At which pressure does the mean nearest-neighbour distance of MoC (WC type) reach 2.181 Å, within 0.001 Å? Calculations with PBE in VASP 6.6.1 answer this. The runs are limited to 0, 3, 6, 9 and 12 GPa.

A run at 0 GPa comes first. It gives 2.199 Å. So far the result is too high. Since pressure usually brings the atoms closer together, the next run uses 6 GPa. The result is 2.187 Å. A straight line through the two latest points suggests 9.0 GPa. Running at 9 GPa, as close as the settings allow, gives 2.181 Å. This result meets the target. The search stops after three runs.